**Tuning the strain normal to the plane of HfSnSe2S2 (P3m1) by biaxial strain in the (0001) plane**

Runs with PBE+D3(BJ) in the unnamed code search for the biaxial strain in the (0001) plane that brings the strain normal to the plane of HfSnSe2S2 (P3m1) to -1.40 %, within 0.20 %. The available settings are -3, -1.5, +1.5 and +3 %, and nothing in between can be run.

Run one: +1.5 %, giving -0.90 %. Because a crystal that is stretched in a plane usually gets thinner across it, a value that is too high calls for a move toward +3 %. There the result is -1.88 %. Between +1.5 % and +3 %, two neighbouring settings, the result passes -1.40 %. Neither is close enough. +3 % is nearest, with -1.88 %. By a straight line, the target would be reached at about +2.3 %.